We determine, with PET-OMat-S calculations in UPET 0.3.1, the biaxial strain in the (0001) plane that brings the density of TaSi5C6 (P3m1) to 4.705 g/cm³ within 0.020 g/cm³. The available settings are limited to 0, +1, +2 and +3 %.

The first run, at 0 %, gives 4.897 g/cm³. Given that stretching a crystal usually lowers its density and that the present value is too high, the next run uses +1 %. Its result is 4.814 g/cm³. From a linear estimate through the last two points, the target lies at about +2.3 %. The run at the nearest available setting, +2 %, gives 4.735 g/cm³. The change was in the right direction, though too small, so +3 % is tried next, with 4.658 g/cm³. Since 4.705 g/cm³ falls between the results for the neighbouring settings +2 % and +3 %, and neither result is within the tolerance, no setting is accepted. The closest is +2 %, with 4.735 g/cm³. A straight line through both results meets the target at about +2.4 %.

The complete sequence of runs described above is given in the following table.

```
strain (%),density (g/cm³)
0,4.897
1,4.814
2,4.735
3,4.658
```